Of 11 crystals that contain carbon, the one whose mean nearest-neighbour distance equals 2.399 Å to within 0.020 Å is to be identified. Calculations are done singly, with BLYP using SIESTA.

The candidates and their known values of the mean atomic mass are listed below.

```
candidate  structure  mean atomic mass (u)
ZrHfW2C4        C2/m                  85.7
WC           WC type                  97.9
ZrAlW2C4        C2/m                  66.7
Y2C3N6          C2/m                  27.1
Si5C3          P-43m                  22.1
Lu3InC         Pm-3m                 130.3
TaNb3C2N2       Pmm2                  64.0
VAu2CS         P-6m2                  97.8
SiC         wurtzite                  20.0
Cr2AlC      P6_3/mmc                  35.7
ScAl3C3     P6_3/mmc                  23.1
```

For crystals that contain carbon, previous results indicate that the mean nearest-neighbour distance is mostly larger when the mean atomic mass is higher. This is used to order the candidates. The first calculation, for ScAl3C3, yielded 2.101 Å. As the value is too low, the search moved to a higher mean atomic mass, choosing TaNb3C2N2 (64.0 u). The calculation gave 2.276 Å. A linear estimate from the last two results placed the target at a mean atomic mass of about 92.7 u. The nearest candidate left was VAu2CS (97.8 u), which gave 2.405 Å. This identifies the crystal in question, and no further candidates were examined.